Target: an effective electron mass of 0.631 mₑ, within 0.030 mₑ. Candidates: 14 crystals of four elements. Each is calculated in turn with optB88-vdW in SIESTA 5.4.2. Before these calculations, all structures were relaxed with r2SCAN.

The band gap of each candidate is known from earlier calculations. The values are listed below.

| candidate | structure | band gap (eV) |
|---|---|---|
| YScInN3 | C2/m | 0.91 |
| ZrSnPb2O6 | P4mm | 2.28 |
| SrTiAl2O6 | R32 | 1.89 |
| ZnCdSnO4 | Pmma | 0.45 |
| KLaSn2O6 | I-42m | 1.52 |
| Sr2HfPbO6 | Fm-3m | 2.53 |
| Ba2ZrSnO6 | P4/mmm | 2.08 |
| HfSi2GeO8 | P3 | 4.80 |
| BaSrPt2O6 | P-6m2 | 1.65 |
| Zn3TeSeS | Imm2 | 1.20 |
| YScAlN3 | C2/m | 0.38 |
| Ba3Sr2CaO6 | P-62m | 2.68 |
| ZnAlGaS4 | I-4 | 3.08 |
| Cd3TeSeS | Imm2 | 0.51 |

The choice of candidates relies on earlier results for crystals of four elements. There, the effective electron mass mostly rises with the band gap. Those with a larger band gap mostly have a larger effective electron mass. Zn3TeSeS is calculated first. It gives 0.109 mₑ. Too low. The next pick is Ba3Sr2CaO6, whose band gap is larger, at 2.68 eV. It gives 0.611 mₑ. This is the crystal looked for. The search concludes.